**Exercise: matching an ionisation energy within a set of films with (11-20) faces**

Suppose an ionisation energy of 5.648 eV is required, within 0.050 eV. Which of 9 films with (11-20) faces provides it? We calculate candidates one at a time, using GPAW with RPBE. These values were computed on structures relaxed beforehand with PBEsol. Earlier calculations give the following values of band gap for the candidates.

| candidate | crystal structure | film | band gap (eV) |
|---|---|---|---|
| ZnHgS2(11-20) | P3m1 | 7.9 Å | 1.7 |
| TiSiC2(11-20) | P3m1 | 8.1 Å | 1.0 |
| In2SbP(11-20) | P3m1 | 6.6 Å | 0.7 |
| SiC2(11-20) | P-3m1 | 4.4 Å | 0.2 |
| In2SbN(11-20) | R3m | 3.9 Å | 1.1 |
| CdSe(11-20) | wurtzite | 10.8 Å | 1.6 |
| GaAlP2(11-20) | R3m | 7.7 Å | 1.4 |
| ScInN2(11-20) | – | 7 Å, Sc at the surface | 1.4 |
| CdZnS2(11-20) | P3m1 | 7.9 Å | 2.3 |

For films with (11-20) faces, a larger band gap mostly goes with a higher ionisation energy, as earlier results show. We use this to choose. For ScInN2(11-20), the first candidate, the result is 4.501 eV. To bring the value up, the next candidate has a larger band gap: CdZnS2(11-20) (2.3 eV). It returns 6.096 eV. To bring the result down, the search picks a crystal with a smaller band gap: ZnHgS2(11-20) (1.7 eV). It gives 5.830 eV. Too high, then. Next is CdSe(11-20), whose band gap of 1.6 eV is smaller, and it yields 5.670 eV. That result matches the target of 5.648 eV, and the search stops after four runs.